### A search among indium vacancies in crystals that contain arsenic for a target defect formation energy

Calculations with PBEsol in Quantum ESPRESSO 7.5 are used to find, among 8 indium vacancies in crystals that contain arsenic, a crystal with a defect formation energy of 3.13 eV, within 0.07 eV. The candidates are treated one at a time. Previous calculations have established the outward shift of the neighbours of each candidate. The table below presents these values.

<table>
<tr><th>candidate</th><th>crystal structure</th><th>defect</th><th>mean outward shift of neighbours (Å)</th></tr>
<tr><td>Ga2In2AsP3</td><td>R3m</td><td>In vacancy (next to 4 P), cell of 31 atoms</td><td>-0.3</td></tr>
<tr><td>In4AsN3</td><td>P-43m</td><td>In vacancy, cell of 31 atoms</td><td>-0.8</td></tr>
<tr><td>In6As5P</td><td>P3m1</td><td>In vacancy (site 1 of 6), cell of 35 atoms</td><td>-0.2</td></tr>
<tr><td>In5Sb2As3</td><td>R3m</td><td>In vacancy (site 1 of 5), cell of 29 atoms</td><td>-0.7</td></tr>
<tr><td>GaIn6As7</td><td>Cm</td><td>In vacancy (site 1 of 6), cell of 27 atoms</td><td>-0.4</td></tr>
<tr><td>AlInAs2</td><td>Cm</td><td>In vacancy (site 2 of 3), cell of 23 atoms</td><td>-0.4</td></tr>
<tr><td>In4As3P</td><td>R3m</td><td>In vacancy (site 3 of 4), cell of 31 atoms</td><td>-0.2</td></tr>
<tr><td>InAs</td><td>wurtzite</td><td>In vacancy, cell of 35 atoms</td><td>-0.3</td></tr>
</table>

The choice of candidates draws on earlier results for indium vacancies in crystals that contain arsenic, which indicate that a larger outward shift of the neighbours mostly goes together with a higher defect formation energy. The search begins with the In vacancy in In4As3P, for which the calculation gives 3.75 eV. The result is above the target, which points to a crystal with a smaller outward shift of the neighbours. For the In vacancy in GaIn6As7, with an outward shift of the neighbours of -0.4 Å, the value obtained is 3.15 eV. As this value is within the tolerance of the target, the search is concluded, and this crystal is the one sought.